Search over pressure for the mean nearest-neighbour distance of TiCu (P4/nmm)

Calculations with PBE in GPAW 26.7.0 were used to find the pressure at which the mean nearest-neighbour distance of TiCu (P4/nmm) came to 2.6029 Å, to within 0.0020 Å. Runs were available for 0, 1.5, 3 and 6 GPa, and only for these.

Starting at 3 GPa, the calculation returned 2.5895 Å.
1.5 GPa was run next and gave 2.5987 Å. It lay on the side indicated by physics, since pressure usually brings the atoms closer together and the value so far had been too low.
The step had been in the right direction but too short. The next run, at 0 GPa, went further and gave 2.6084 Å.
No setting met the tolerance. The target of 2.6029 Å lay between the results for the neighbouring settings 0 GPa and 1.5 GPa, but neither was close enough. The closest was 1.5 GPa, with 2.5987 Å, and a straight line between the two results reached the target at about 0.9 GPa.